Search over the biaxial strain in the (010) plane for a target in-plane stress in Mg3Cd4HgSe8 (Pm)

We determine the biaxial strain in the (010) plane at which the in-plane stress of Mg3Cd4HgSe8 (Pm) reaches -0.535 GPa within 0.070 GPa, using revPBE+D3 calculations in SIESTA 5.4.2. Calculations are available only at the following settings: -2, -1, +1 and +2 %.

At +1 %, the initial calculation yields 0.498 GPa. The result so far is too high. Given that more stretching needs more tensile stress, -1 % is chosen next and yields -0.365 GPa. The change was in the right direction but insufficient. Continuing to -2 % gives -0.549 GPa. This lies within the tolerance, and the search ends.

The runs, in chronological order, are summarized in the following table.

```
strain (%)  in-plane stress (GPa)
1                           0.498
-1                         -0.365
-2                         -0.549
```